Which of 11 films with (11-20) faces reaches an ionisation energy of 6.09 eV, within 0.04 eV? Each candidate is calculated in turn with PBE in GPAW. Before these calculations, the structures were relaxed with r2SCAN. For each candidate the band gap is known from earlier calculations and appears in the following table.

| candidate | crystal structure | film | band gap (eV) |
|---|---|---|---|
| Cd2PI(11-20) | P3m1 | 4.3 Å | 2.3 |
| ZnCdTe2(11-20) | P3m1 | 6.6 Å | 2.0 |
| Al3AsPN(11-20) | P3m1 | 5.5 Å | 0.7 |
| CdHgTeS(11-20) | P3m1 | 8.7 Å | 1.2 |
| SiGe(11-20) | P-6m2 | 11.7 Å, H-capped | 1.0 |
| MgGeN2(11-20) | R3m | 9.6 Å | 0.8 |
| InP(11-20) | wurtzite | 4.2 Å | 2.1 |
| Si3Ge(11-20) | R3m | 7.8 Å, H-capped | 1.2 |
| NaCNO(11-20) | R3m | 8.6 Å | 4.6 |
| Ba2PCl(11-20) | R-3m | 6.9 Å | 0.5 |
| NaYS2(11-20) | R-3m | 5.9 Å | 1.7 |

Since earlier results for films with (11-20) faces mostly pair a larger band gap with a higher ionisation energy, the search is steered accordingly.

The search starts with InP(11-20), which gives 5.46 eV. The result is too low, which points to a larger band gap. The next candidate is therefore Cd2PI(11-20), with a band gap of 2.3 eV, and it gives 5.54 eV. Since the result is too low, NaCNO(11-20) is taken next, with its larger band gap of 4.6 eV. It gives 6.07 eV. This is the crystal in question, and no further candidates need be examined.